Finding the thickness of a film with (100) faces that gives MgSiO3 (C2/m) a chosen band gap

The target is a band gap of 2.747 eV for MgSiO3 (C2/m), within 0.020 eV, and the variable to adjust is the thickness of a film with (100) faces. Each run was a calculation with LDA in SIESTA. The crystal structures had already been relaxed with PBEsol before these calculations were done. For this part of the report, the only settings that could be modelled were 5.2, 10.3, 15.5 and 20.7 Å.

A first run was made at 10.3 Å, and the result is 3.030 eV. This is too high, and one run does not show which way to go, so a second run was made at 20.7 Å. It gives 3.124 eV. The value moved away from the target, so 5.2 Å, on the opposite side, was tried next and gives 2.752 eV. This is close enough to 2.747 eV to meet the tolerance, and so the search ended.

A summary of each run, in the sequence in which they were made, is given in the table below.

```
thickness (Å)	band gap (eV)
10.3	3.030
20.7	3.124
5.2	2.752
```